Which of 14 crystals that contain magnesium has a band gap of 0.70 eV, within 0.10 eV? Candidates are calculated one after another with PBEsol in SIESTA. Earlier calculations give the following values of mean nearest-neighbour distance for the candidates.

| candidate | structure | mean nearest-neighbour distance (Å) |
|---|---|---|
| LiMgSn | half-Heusler | 2.78 |
| Mg3Sn | Cmmm | 3.16 |
| Mg5Te4S | R3m | 2.69 |
| Mg6AuSb | Amm2 | 2.91 |
| MgSe | NiAs type | 2.75 |
| MgCdHF3 | Cmcm | 1.91 |
| LiMgN | half-Heusler | 2.17 |
| Mg2SeS | I-42d | 2.50 |
| MgZnSe2 | R-3m | 2.68 |
| Mg3Sb2 | Pn-3m | 2.87 |
| Y2MgS4 | spinel | 2.56 |
| Mg2CdSe2S | Cmc2_1 | 2.51 |
| MgGeSeS | R3m | 2.69 |
| LiMgInNi | F-43m | 2.72 |

Earlier results for crystals that contain magnesium show that those with a larger mean nearest-neighbour distance mostly have a smaller band gap. This is used to guide the choice of candidates.

The first candidate is MgCdHF3, with a band gap of 4.20 eV. Since the value is too high, LiMgInNi is calculated next for its larger mean nearest-neighbour distance of 2.72 Å. The result is 0.00 eV. From a straight line through the two latest results, a mean nearest-neighbour distance of about 2.58 Å is expected. Of the remaining crystals, Y2MgS4 (2.56 Å) is nearest, giving 1.62 eV. A straight line through the last two results puts the target at a mean nearest-neighbour distance of about 2.65 Å. MgZnSe2 comes nearest among those left (2.68 Å) and gives 0.47 eV. For the target of 0.70 eV, the search was concluded without a result. It is inferred from the computed values and the search rule that a mean nearest-neighbour distance between 2.56 Å and 2.68 Å would be needed. No untried candidate is found in that window. The closest computed value, 0.47 eV, belongs to MgZnSe2.